Here the question is which of 12 crystals of space group P-6m2 reaches a minimum direct gap of 1.474 eV, within 0.100 eV. The candidates are calculated with LDA in CP2K, one at a time. Each candidate's formation energy has been calculated before, and the values are summarised below.

| candidate | formation energy (eV/atom) |
|---|---|
| GaInTeSe | −0.4133 |
| Ca2PBr | −1.5066 |
| ScAlBi2O6 | −2.2852 |
| KCdCO3F | −1.9087 |
| BAs | 0.4398 |
| CdZnS2 | −0.5850 |
| Y2ScAlO6 | −3.7556 |
| Y2GaInS6 | −1.3976 |
| GaInSe2 | −0.5129 |
| BN | −1.5736 |
| BP | 0.0098 |
| InSe | −0.4954 |

For crystals of space group P-6m2, a higher formation energy has mostly gone together with a smaller minimum direct gap in earlier results. We use this to decide which candidate to try.

1. The search starts with BAs, which gives 0.613 eV.
2. That is too low, so the next candidate should have a lower formation energy: InSe, at −0.4954 eV/atom. It gives 0.188 eV.
3. InSe does not behave as the rule of thumb predicts, since its result moved away from the target. So other factors besides the formation energy play a part, and the search continues. As the value falls short of the target, a crystal with a lower formation energy is chosen next. This is BN, at −1.5736 eV/atom, and the result is 4.326 eV.
4. A straight line through the last two results puts the target at a formation energy of about −0.8305 eV/atom. Of the remaining candidates, CdZnS2 comes nearest, with −0.5850 eV/atom, and gives 0.722 eV.
5. Below the target: a lower formation energy is needed, and Y2GaInS6, at −1.3976 eV/atom, gives 0.329 eV.
6. The result for Y2GaInS6 moved away from the target, against the rule of thumb. So the formation energy is not all that counts. The search continues. As the value falls short of the target, a crystal with a lower formation energy is chosen next. This is Ca2PBr, at −1.5066 eV/atom, and the result is 1.481 eV.

That is close enough to 1.474 eV, and the search ends with this crystal.